Which of 17 crystals of space group R-3m has a minimum direct gap of 2.22 eV, within 0.10 eV? To answer this, the minimum direct gap was calculated one candidate at a time using rVV10 in Quantum ESPRESSO. The following table gives the mean atomic mass of each candidate, which was known before the search.

| candidate | mean atomic mass (u) |
|---|---|
| ScAlN2 | 25 |
| CdCl2 | 61 |
| Bi2TeSe2 | 141 |
| Sc2TeSe2 | 75 |
| ScInN2 | 47 |
| AlP | 29 |
| PbI2 | 154 |
| PbAs2Te2S2 | 97 |
| InP | 73 |
| PbAs2Te2Se2 | 110 |
| PbBr2 | 122 |
| BP | 21 |
| PbBi2Te4 | 162 |
| GaP | 50 |
| PbAs2Te2O2 | 92 |
| NaYF4 | 31 |
| LiLaBr4 | 78 |

Previous results for crystals of space group R-3m reveal a tendency for a higher mean atomic mass to accompany a smaller minimum direct gap, and the candidates were chosen with this in mind.

1. Starting with ScAlN2, the minimum direct gap comes out as 2.61 eV.
2. Since the result is too high, I chose a crystal with a higher mean atomic mass next, namely NaYF4 (31 u), and it gives 6.40 eV.
3. This does not fit the rule of thumb, since the result for NaYF4 is further from the target, which means that more than the mean atomic mass is involved, and the search continues. Because the last result is too high, PbI2 was taken next, as its mean atomic mass of 154 u is higher, and the calculation gives 2.02 eV.
4. Drawing a straight line through the last two results, the target would be reached at a mean atomic mass of about 148 u, so the nearest remaining candidate, Bi2TeSe2 (141 u), was calculated next and gives 0.44 eV.
5. Contrary to the rule of thumb, the result for Bi2TeSe2 went away from the target, showing that the mean atomic mass is not all that counts, and so the search carries on. Because the last result is too low, PbAs2Te2O2 was taken next, as its mean atomic mass of 92 u is lower, and the calculation gives 0.51 eV.
6. The value is below the target, so the search moves to a candidate with a lower mean atomic mass. This is ScInN2, whose mean atomic mass is 47 u, and it gives 2.14 eV.

This is close enough to the target of 2.22 eV, so this crystal is the one that was sought, found after six runs.